For FeNi3 (Cu3Au type), the biaxial strain in the (001) plane is to be found at which the volume per atom comes to 11.041 Å³ ± 0.020 Å³. Each setting is calculated with MACE-MPA-0 in MACE 0.3.16. The possible settings for a run are limited to -1.2, 0, +1.2 and +2.4 %, so the answer has to be found among these values.

The first run, at 0 %, gives 11.160 Å³.
So far the result is too high. It is known that stretching a crystal usually gives it more volume. The search therefore continues with −1.2 %, and the calculation returns 11.034 Å³.
The deviation from the target is now within the tolerance. The search therefore ends after two runs.
Between the runs, an interpolation places the exact value of 11.041 Å³ near −1.13 %.